Calculations with PET-OMat-S+D3(BJ) in UPET are used to find, among 8 crystals that contain magnesium, one whose lattice thermal conductivity at 300 K is 0.8 W/(m K) within 0.2 W/(m K). Candidates are taken one at a time.

For each candidate, the transverse speed of sound is already known from previous calculations and is tabulated below.

\begin{tabular}{lr}
\hline
candidate & transverse speed of sound (km/s) \\
\hline
RbMgSb (P4/nmm) & 1.863 \\
Mg2PI (R-3m) & 2.802 \\
CsMgSb (P4/nmm) & 1.670 \\
Mg3PbSe4 (P-43m) & 0.769 \\
Mg3HgSe4 (P-43m) & 1.717 \\
Mg3TeSe2 (I-4m2) & 1.915 \\
MgO (rock salt) & 5.967 \\
MgZn2Te2Se (I-4m2) & 1.940 \\
\hline
\end{tabular}

Earlier results for crystals that contain magnesium show that those with a higher transverse speed of sound mostly have a higher lattice thermal conductivity at 300 K. This trend, which holds for crystals that contain magnesium, guides the choice of candidates.

For Mg3HgSe4, the first candidate, the lattice thermal conductivity at 300 K comes out at 2.3 W/(m K). The result is above the target, which points to a crystal with a lower transverse speed of sound. CsMgSb, whose transverse speed of sound is 1.670 km/s, gives 2.2 W/(m K). Too high, so the search moves to a lower transverse speed of sound. Mg3PbSe4, at 0.769 km/s, yields 0.8 W/(m K). The crystal sought has therefore been found, after three runs.